Among 12 crystals that contain yttrium, we look for one with a formation energy of −0.6420 eV/atom, within 0.1000 eV/atom, calculating the formation energy with PBEsol in GPAW 26.7.0 for one candidate at a time.

Earlier calculations give the volume per atom for every candidate, as summarised in the following table.

```
candidate,structure,volume per atom (Å³)
Y3InP2N2,P4/mmm,18.2
YScAl2O6,R3,10.6
LuYMgOs,F-43m,20.6
YHg,CsCl type,24.7
YNbO4,C2/c,12.0
Li2YBiS4,C2/m,20.3
LuYAg6,R-3m,19.2
YSi2,P6/mmm,18.6
NaY2CuS4,Cmcm,20.9
LuYSi2O7,C2,12.8
YAlO3,R32,11.3
YSc3In2P5N,C2/m,18.6
```

Among crystals that contain yttrium, a larger volume per atom has mostly gone together with a higher formation energy in earlier results. This trend guides which candidate we try next. The first candidate is YNbO4, with a formation energy of −3.2823 eV/atom. To bring the result up, we pick a crystal with a larger volume per atom, namely LuYMgOs (20.6 Å³), and obtain −0.1269 eV/atom. Following a straight line through the previous two results, the target lies at a volume per atom of about 19.2 Å³. We therefore take LuYAg6, whose volume per atom of 19.2 Å³ is closest among the rest, and obtain −0.2238 eV/atom. A linear estimate from the two latest results points to a volume per atom around 13.2 Å³, and LuYSi2O7 (12.8 Å³) is the nearest candidate still left. It gives −3.2497 eV/atom. Drawing a straight line through the last two points, we expect the target at a volume per atom of roughly 18.3 Å³. Y3InP2N2, at 18.2 Å³, is the nearest of those remaining and gives −0.9488 eV/atom. Being below the target, this calls for a candidate with a larger volume per atom. YSi2, at 18.6 Å³, gives −0.6204 eV/atom. That result lies within the tolerance, which makes this crystal the one sought. The search took six runs in total.